Searching over pressure for a target lattice parameter a in MoSi2 (I4/mmm)

Our question: at what pressure does the lattice parameter a of MoSi2 (I4/mmm) reach 3.1896 Å, within 0.0030 Å? We answer it with SevenNet-l3i5 calculations in SevenNet. The available settings are 0, 3, 6, 9 and 12 GPa. No values in between can be computed here.

We start at 0 GPa. The result is 3.2206 Å. Physics tells us that pressure usually shortens the lattice parameters. The value is too high, so we step to 6 GPa. The result is 3.1897 Å. The result lies within the tolerance. The search is over after two runs.